Calculations with PET-OMat-S in UPET are used to answer one question: at which biaxial strain in the (001) plane does Sr2CuO3 (Immm) reach a volume per atom of 14.41 Å³, within 0.02 Å³? The choice is restricted. Runs are possible at -2.4, -1.6, -0.8 and 0 %, and not at values in between.

A first calculation at -1.6 % gives 14.56 Å³. Here the result is too high. Since stretching a crystal usually gives it more volume, we can tell where to look rather than guess. The next run uses -2.4 %, and it yields 14.41 Å³. That value is near enough to the target, so we stop after two runs.